For InAlN2 (R3m), the biaxial strain in the (0001) plane is sought at which a maximum zone-centre phonon frequency without LO shift of 704 cm⁻¹ is obtained, with a tolerance of 1 cm⁻¹. All runs were carried out with PBEsol in VASP. The set of settings for which runs are possible is limited to -1.6, -0.8, 0, +0.8 and +1.6 %.

The search is started at 0 %, which yields 717 cm⁻¹.

With the value too high and the direction of change not yet known, a second setting, +1.6 %, is tried. This gives 704 cm⁻¹. The target value, 704 cm⁻¹, is thus reached within the tolerance, and the search was stopped.